The aim was an in-plane stress of 2.051 GPa for KCrO2 (C2/m), within 0.500 GPa, by varying the biaxial strain in the (100) plane. Calculations used PBEsol in GPAW 26.7.0. Only -2, -1, +1 and +2 % are available as settings for the runs.

At -1 %, the result is -2.429 GPa. The current result is too low. Because more stretching needs more tensile stress, the search moved to +2 %, which gave 4.242 GPa. A straight line through the last two runs points to about +1.0 %. The run at +1 %, the nearest setting, gives 2.219 GPa. This meets the target within the tolerance. The search required three runs.